For Si (diamond), the share of Si replaced by C is sought at which the lattice parameter a equals 5.410 Å to within 0.007 Å. The calculations employ CHGNet 0.3.0 and were run in the chgnet package. Runs are possible at 0, 1.85, 3.12 and 6.25 % and at no other settings.

The initial run was made at 0 % and produced 5.460 Å. The first run used the setting at one end of the range, and its value came out too high. That leaves only the settings on one side, so 1.85 % is tried next. It gives 5.429 Å.

On a straight-line estimate through the last two results, the target lies at about 3.0 %. The next run was therefore made at 3.12 %, the nearest possible setting, and gave 5.392 Å. The available settings do not permit a result within the tolerance. The results for 1.85 % and 3.12 %, which are adjacent, bracket the target of 5.410 Å without either falling inside the tolerance. The setting 3.12 % comes nearest, with 5.392 Å, and linear interpolation gives an estimate of about 2.5 % for the target.